This search looks for the strain along [010] under uniaxial stress at which Pb3O4 (Pbam) reaches a volume per atom of 16.778 Å³, within 0.020 Å³. I ran the calculations with r2SCAN+rVV10 in the unnamed code. My runs are restricted to a fixed set of settings, namely 0, +1.5, +3 and +4.5 %.

The first run, at 0 %, gave 16.477 Å³.

So far the result is too low. It is known that stretching a crystal usually gives it more volume. On that basis I continued with +3 %, which gave 16.775 Å³.

The result lies within the tolerance of the target, so no further runs are needed.